The question here is at which biaxial strain in the (0001) plane the strain normal to the plane of Zr5C2N3 (R-3m) reaches 1.695 %, within 0.200 %. Calculations with PBEsol in Quantum ESPRESSO are used to answer it. Calculations are available only at the following settings: -2.4, -1.2, +1.2 and +2.4 %.

The search opens with a run at +1.2 %, which gives -0.761 %.

With the result too low, we can rely on a simple physical fact: a crystal that is stretched in a plane usually gets thinner across it. The setting that this suggests next is -2.4 %, and it gives 1.631 %.

This is within the tolerance, so the search ends here after two runs.